Which pressure gives LiAgSb2F12 (R-3m) a lattice parameter c of 30.160 Å, within 0.020 Å? Calculations with PBE in SIESTA will tell us. The runs available to us cover 0, 2.5, 5, 7.5 and 10 GPa, and nothing in between.

The first run, at 0 GPa, gives 30.605 Å.
Here is the reasoning. The value is too high, and pressure usually shortens the lattice parameters. Following that, we pick 5 GPa and get 30.269 Å.
A linear estimate from the last two runs points to about 6.6 GPa. Taking the nearest available setting, 7.5 GPa, we get 30.161 Å.
Close enough to 30.160 Å, and the search ends after three runs.